At which strain along [110] under uniaxial stress does the volume per atom of Ir (fcc) reach 14.279 Å³, within 0.009 Å³? r2SCAN+rVV10 calculations in VASP 6.6.1 answer this. Only -0.8, 0, +0.8 and +1.6 % are available as settings for the runs.

The first run, at 0 %, gives 14.222 Å³. So far the result is too low, and stretching a crystal usually gives it more volume. The search therefore moves to +1.6 % and obtains 14.343 Å³. A linear estimate based on the last two runs gives about +0.75 %. The closest setting available is +0.8 %, with 14.282 Å³. That meets the target 14.279 Å³ within the tolerance. Search complete after three runs.